A formation energy of −0.27 eV/atom, within 0.03 eV/atom, is sought among 9 crystals that contain aluminium. For this purpose, the candidates are calculated individually with the unnamed code at the PBEsol level.

The volume per atom of each candidate, known from earlier calculations, is listed in the following table.

| candidate | structure | volume per atom (Å³) |
|---|---|---|
| Al5Ga3Sb4As4 | Cm | 26.319 |
| Ti2AlN | P6_3/mmc | 12.868 |
| Al3P2N | Cmc2_1 | 16.323 |
| AlCu2AgTe4 | I-42m | 26.892 |
| AlGa3In2SbAs5 | Cm | 25.420 |
| Al5Ni | I4/mcm | 15.466 |
| AlGa3Bi2As2 | Cmm2 | 26.985 |
| MnAlNiRh | Pmmm | 12.607 |
| AlIn3Au2Sb6 | C222 | 31.525 |

Earlier results for crystals that contain aluminium show that those with a larger volume per atom mostly have a higher formation energy. This was used to guide the choice of candidates.

1. Starting with AlGa3In2SbAs5, a value of −0.21 eV/atom is obtained.
2. Since the value is too high, the search moves to a smaller volume per atom. For Al5Ni, with 15.466 Å³, −0.25 eV/atom is obtained.

This crystal is thus the one sought, and no further candidates were calculated. In total, two runs were made.